Among crystals that contain scandium, one with the right minimum direct gap

One by one, 12 crystals that contain scandium can be calculated with PBE in VASP 6.6.1. The question is which of them has a minimum direct gap of 3.471 eV, within 0.100 eV.

From earlier calculations, the formation energy of each candidate is already known:

```
candidate      structure  formation energy (eV/atom)
Li3Sc2AlAs3I3       P31m                     -0.9282
MgSc4ZnN4F4        F-43m                     -2.0915
Y2ScAsN4            Pmm2                     -0.9891
YSc2AlO6             R32                     -3.2007
Y2ScAlN4            R-3m                     -1.4999
YScAlN3               Pm                     -1.4299
Sc2PbB2Se7           R32                     -0.6304
LaScF6             P-3m1                     -3.9222
NaSc2AgO4           C2/m                     -2.5045
ScTlTeSe             R3m                     -1.0794
Sc2GaIn3N6            Cm                     -0.4254
ScAlAs2             P3m1                     -0.6250
```

A pattern from earlier results for crystals that contain scandium helps here: those whose formation energy is higher mostly have a minimum direct gap that is smaller. The search starts with NaSc2AgO4, whose minimum direct gap turns out to be 2.751 eV. The value falls short, which calls for a lower formation energy. Next comes YSc2AlO6, with -3.2007 eV/atom, and it yields 3.429 eV. That is close enough to the target to end the search, after two runs, with this crystal.